The pressure at which AlCdS2Cl (P2/m) reaches a target density

The question here is which pressure sets the density of AlCdS2Cl (P2/m) to 3.764 g/cm³, within 0.020 g/cm³, and we answer it with r2SCAN calculations in VASP. Calculations are possible at 0, 1.5, 3 and 4.5 GPa and at no intermediate or further settings.

Our first run uses 0 GPa and returns 3.464 g/cm³. So far the result is too low, and pressure raises the density. The search therefore continues with 1.5 GPa and obtains 3.577 g/cm³.

A straight line through the two latest results crosses the target near 4.0 GPa. We therefore calculate at 4.5 GPa, the nearest setting, and get 3.766 g/cm³. The result meets the target within the tolerance, and the search stops after three runs.